At which biaxial strain in the (0001) plane does the volume per atom of CoPtO2 (R-3m) come to 10.27 Å³, within 0.04 Å³? This is determined by calculations with PET-MAD-S 1.6 in UPET 0.3.1. No settings other than -1.2, 0, +1.2 and +2.4 % can be run.

The first run, at 0 %, gives 10.19 Å³. Status: the value is too low. It is known that stretching a crystal usually gives it more volume. Setting +2.4 % lies on the side this indicates, and its result is 10.61 Å³. Runs at 0 % and +2.4 % lie on either side of the target. At +1.2 %, in between, the value is 10.41 Å³. Neither 0 % nor +1.2 % gives a result within tolerance, although the target of 10.27 Å³ lies between them and no setting exists in between. The better of the two is 0 %, at 10.19 Å³. A linear estimate places the target at approximately +0.4 %.